This brief records a search for the thickness of a film with (010) faces that brings the ionisation energy of Ag2SO4 (Fddd) to 6.31 eV, to within 0.01 eV, using PBEsol as implemented in VASP 6.6.1. The admissible settings are limited to 5.7, 8.5, 11.3 and 14.2 Å.

The search begins at 8.5 Å, which gives 6.15 eV. The first value lies below the target. To determine which way to proceed, a second calculation is made at 5.7 Å, giving 6.31 eV. With this result inside the tolerance, the search stops.